# The band gap of crystals of space group P222_1 and the choice of a candidate

One at a time, candidates from 12 crystals of space group P222_1 are calculated with r2SCAN in VASP 6.6.1 until one shows a band gap of 0.969 eV, within 0.200 eV.

For each candidate the volume per atom is already known from earlier work of this kind and appears in the table that follows.

| candidate | volume per atom (Å³) |
|---|---|
| Mg4HfTiS8 | 20.8 |
| ScInCu2S4 | 21.1 |
| AlGa2InSb4 | 24.5 |
| CdHgAs4 | 25.8 |
| Mg4HfTiSe8 | 24.1 |
| ScInAu2S4 | 24.5 |
| GeSnS4 | 26.3 |
| AlGaAg2S4 | 21.3 |
| Ga2AgAuS4 | 21.5 |
| Mg4HfTiO8 | 11.1 |
| HfSi2GeO8 | 10.3 |
| AuPdSn4Bi4 | 27.0 |

For crystals of space group P222_1, previous results indicate that the band gap is mostly smaller where the volume per atom is larger. The search uses this to select candidates. The calculation for the first candidate, HfSi2GeO8, yields 4.362 eV. Too high a result calls for a larger volume per atom. The choice falls on Mg4HfTiSe8, whose volume per atom is 24.1 Å³, and it gives 0.992 eV. It is thus the crystal that was looked for.